Search among films that contain arsenic for a given ionisation energy

The task is to find, among 13 films that contain arsenic, one whose ionisation energy is 9.9 eV within 0.1 eV. Calculations use r2SCAN in VASP 6.6.1, one crystal at a time.

The table lists the mean nearest-neighbour distance of every candidate, taken from earlier calculations.

| candidate | crystal structure | film | mean nearest-neighbour distance (Å) |
|---|---|---|---|
| Al3GaBiAs3(11-20) | R3m | 6.2 Å | 2.481 |
| Ga2InAs2P(100) | Imm2 | 4.1 Å | 2.374 |
| MgBe2As2(11-20) | P-3m1 | 3.8 Å | 2.291 |
| Ga2InSbAs2(100) | Imm2 | 6.3 Å | 2.515 |
| LaAs(001) | rock salt | 15.5 Å | 3.049 |
| Ga6SbAs5(10-10) | P31m | 18.2 Å | 2.456 |
| In3As2P(100) | Imm2 | 8.5 Å | 2.566 |
| In2SbAs(11-20) | P3m1 | 4.4 Å | 2.643 |
| AlGa2SbAs2(100) | I-4m2 | 4.1 Å | 2.431 |
| ZnAsS(010) | Pnma | 3.7 Å | 2.292 |
| AlIn2Sb2As(010) | Imm2 | 19.8 Å | 2.632 |
| AlGa4As5(100) | Imm2 | 6.0 Å | 2.439 |
| KAsF6(11-20) | R-3 | 3.7 Å | 1.862 |

Guide for films that contain arsenic, from earlier results: a larger mean nearest-neighbour distance mostly comes with a lower ionisation energy.

The search starts with AlGa2SbAs2(100), which gives 5.1 eV. That is too low, so a crystal with a smaller mean nearest-neighbour distance is next: KAsF6(11-20), at 1.862 Å. It gives 9.9 eV. With this result the search is complete: this crystal meets 9.9 eV.